Which biaxial strain in its plane gives Tl2ICl (single layer) the film height we want

Take Tl2ICl (single layer). Which biaxial strain in its plane gives it a film height of 3.21 Å, to within 0.01 Å? We'll find out by running rSCAN in GPAW 26.7.0. The choices are 0, +1.5, +3 and +6 %. Those are the only settings we can run.

First run: 0 %. Result: 3.32 Å.

The first run used the extreme setting. Its value came out too high. That leaves one direction. We try +3 % and get 3.21 Å. That does it. The value at +3 % is 3.21 Å, within range of 3.21 Å.